### Finding the biaxial strain in the (100) plane that gives Al4Sb2AsP (Cm) a chosen minimum direct gap

The aim is to find the biaxial strain in the (100) plane at which Al4Sb2AsP (Cm) has a minimum direct gap of 1.005 eV, within 0.009 eV. Each run is an HSE06@PBE calculation in GPAW. The structures come from an earlier relaxation with PBEsol. Runs can only be done at -1, 0, +1 and +2 %.

A first run at 0 % gives 1.063 eV.

The result is too high, but a single run does not show the direction. The next run, at +1 %, gives 1.004 eV. This is within the tolerance, and the search ends after two runs.